Take 10 crystals with the antifluorite structure. We're looking for a product of resistivity and mean free path of 8.17 ×10⁻¹⁶ Ω m², to within 0.08 ×10⁻¹⁶ Ω m². We compute one candidate at a time, with PBEsol in the unnamed code. The table below shows the volume per atom for each candidate. We have these from earlier calculations.

```
candidate  volume per atom (Å³)
Ga2Au                     18.78
Al2Au                     18.04
Mg2Cd                     24.70
In2Pt                     21.58
Rh2P                      13.73
Co2P                      11.02
Ir2B                      12.28
Mg2Zn                     21.76
In2Au                     23.24
In2Rh                     20.71
```

In crystals with the antifluorite structure, earlier results link the two. A larger volume per atom mostly means a larger product of resistivity and mean free path. We let that steer the choice. Start with Mg2Cd. It comes out at 9.98 ×10⁻¹⁶ Ω m². That's above the target. We go for a smaller volume per atom: In2Rh, with 20.71 Å³. Result: 8.91 ×10⁻¹⁶ Ω m². Draw a straight line through the last two results. Target at a volume per atom of about 17.95 Å³. So we take Al2Au, whose volume per atom is 18.04 Å³. That gives 10.15 ×10⁻¹⁶ Ω m². That's the wrong way for Al2Au, even though the rule of thumb said otherwise. So the volume per atom isn't everything. The search goes on. Being too high, this points towards a smaller volume per atom. The candidate Rh2P, with a volume per atom of 13.73 Å³, gives 9.61 ×10⁻¹⁶ Ω m². The value is too high, so we move to a smaller volume per atom. We take Co2P (11.02 Å³) and get 8.13 ×10⁻¹⁶ Ω m². So this is the crystal we were looking for.